The aim is to find which of 10 crystals that contain aluminium has a formation energy of -0.5262 eV/atom, within 0.1000 eV/atom. The formation energy is calculated for one candidate at a time with r2SCAN in VASP 6.6.1.

The mean nearest-neighbour distance of each candidate, known from earlier calculations, is listed in the following table.

| candidate | structure | mean nearest-neighbour distance (Å) |
|---|---|---|
| La2AlFeO6 | P4/mmm | 2.0565 |
| Na3Al2AgB2S8 | C2 | 2.1708 |
| AlGaIn6S8 | Amm2 | 2.4762 |
| Al8CoNi4Rh | P2/m | 2.4220 |
| Zr6AlSn | Pm-3 | 2.8469 |
| Al2InAsP2 | Cm | 2.4080 |
| ScTa2AlO8 | P2 | 1.9284 |
| ScAl3O6 | R3 | 1.8830 |
| Zr3Al | P6_3/mmc | 3.0155 |
| AlIn5P6 | Cm | 2.4891 |

In selecting candidates, use was made of the observation that crystals that contain aluminium with a larger mean nearest-neighbour distance mostly have a higher formation energy, according to earlier results.

The first candidate is Na3Al2AgB2S8, with a calculated formation energy of -1.0033 eV/atom. Since the result is too low, Al2InAsP2 is chosen next for its larger mean nearest-neighbour distance of 2.4080 Å. Its calculated value is -0.5909 eV/atom. As the result lies within the tolerance, the search ended with this crystal.